Goal: a density of 6.9 g/cm³ (tolerance 0.1 g/cm³) for ZrSi2 (Cmcm), by adjusting the share of Si replaced by Ge. Method: r2SCAN+SOC in the unnamed code. The available settings are limited to 0, 12.5, 62.5, 87.5 and 100 %, and I have no runs at any other value.

I began with a run at 62.5 %, which gave 6.4 g/cm³. The value is below the target. To find the direction, I tried 0 %, which gave 4.9 g/cm³. The linear estimate from the two latest runs is 83 %. Taking the nearest setting, 87.5 %, I obtained 6.9 g/cm³. The result lies within the tolerance of the target, so no further runs are needed.

I summarize the runs in the table that follows, keeping the order in which they were run.

```
share replaced (%)  density (g/cm³)
62.5                            6.4
0                               4.9
87.5                            6.9
```